# Share of As replaced by P as a means of setting the lattice parameter c of Ga3CuAs2Te2 (P-4m2)

At which share of As replaced by P does the lattice parameter c of Ga3CuAs2Te2 (P-4m2) reach 11.6794 Å, within 0.0090 Å? This was determined by PBEsol calculations in Quantum ESPRESSO 7.5. The available settings are limited to 0, 25, 50, 75 and 100 %.

The first run, at 50 %, gives 11.6342 Å. As the value falls short of the target and the direction is not yet known, the next run is placed at 25 %. It gives 11.6806 Å. This value meets the target within the tolerance, and the search is therefore complete.